The volume per atom of Ga2Co3Ge2 (Immm) is to reach 14.5 Å³, within 0.1 Å³, by a suitable choice of share of Ge replaced by Sn. Calculations with r2SCAN in the unnamed code find it. The available settings are limited to 0, 25, 50, 75 and 100 %.

We begin at 50 % and obtain 14.0 Å³.

This is too low, and one run cannot show which way to go, so a second run is made at 25 %. It gives 13.3 Å³.

By a straight line through the last two runs, the target lies at about 68 %. Running 75 %, the closest available, yields 14.5 Å³.

This matches 14.5 Å³ within the tolerance, which ends the search.